# The transverse speed of sound of crystals that contain zirconium and the search for a target value

Among 11 crystals that contain zirconium, we look for one whose transverse speed of sound comes to 2.43 km/s, with a tolerance of 0.20 km/s. We compute the transverse speed of sound candidate by candidate, using PBEsol in Quantum ESPRESSO.

Earlier calculations supply the mean nearest-neighbour distance for all candidates, and I list them here.

```
candidate	structure	mean nearest-neighbour distance (Å)
Zr2HfN3	I4/mmm	2.24
SrZrAl2O6	P4/mmm	1.97
ZrTaCN	P4/mmm	2.24
ScZr3Ru4	Im-3m	2.78
ZrNbSi	P3m1	2.56
ScZr2B6	R-3m	2.05
MgZr2IN3	P4/mmm	2.30
ZrPt3	Cu3Au type	2.82
ZrNbC2	P4/mmm	2.27
BaSrZr2O6	Pmm2	2.21
ZrTi2B6	R-3m	1.98
```

The choice follows a trend from earlier results. In crystals that contain zirconium, the transverse speed of sound is mostly lower when the mean nearest-neighbour distance is larger.

The first candidate is ScZr3Ru4, and its transverse speed of sound is 3.12 km/s. To bring the result down, we look for a crystal with a larger mean nearest-neighbour distance. ZrPt3, at 2.82 Å, gives 2.61 km/s. This matches 2.43 km/s within the tolerance, so the search ends here after two runs.